## Which of the crystals that contain scandium has the effective hole mass we want

We have 15 crystals that contain scandium and want one whose effective hole mass is 1.630 mₑ, give or take 0.050 mₑ. We calculate the effective hole mass for one candidate after another with PBEsol in VASP 6.6.1.

From earlier calculations we already have the band gap of each candidate, and we put them in a table.

| candidate | band gap (eV) |
|---|---|
| ScAu2BiO4 (P-3m1) | 1.08 |
| ScTi2AgO6 (I-42m) | 1.53 |
| Sc4AlGaN6 (C2/m) | 0.60 |
| LuScAl2O6 (P4/mmm) | 1.78 |
| ScAlN2 (P-4m2) | 2.06 |
| La3YSc4O12 (Im-3m) | 2.60 |
| Sc6AlInN8 (Cm) | 0.44 |
| ScAlBi2O6 (I4/m) | 1.15 |
| Y2Sc2Al3N7 (Cm) | 0.88 |
| Ba3Sc2S6 (I4/mmm) | 0.96 |
| ScAlIn2N4 (C2/m) | 1.52 |
| LuMgScO4 (I4mm) | 2.66 |
| ScSbSe3 (Cc) | 0.39 |
| YSc2GaN4 (Cmmm) | 0.40 |
| LaScHf2O7 (C2) | 4.10 |

Here the band gap helps us. For crystals that contain scandium, earlier results show that a larger band gap mostly means a larger effective hole mass, so we pick candidates accordingly. We try ScSbSe3 first and find 0.412 mₑ. That lands too low. We choose LuMgScO4, which has a larger band gap of 2.66 eV, and get 1.176 mₑ. We take a linear estimate through the last two results: a band gap of about 4.01 eV. The best match left is LaScHf2O7, at 4.10 eV, which gives 1.596 mₑ. So this is the crystal we are looking for, and we stop after three runs.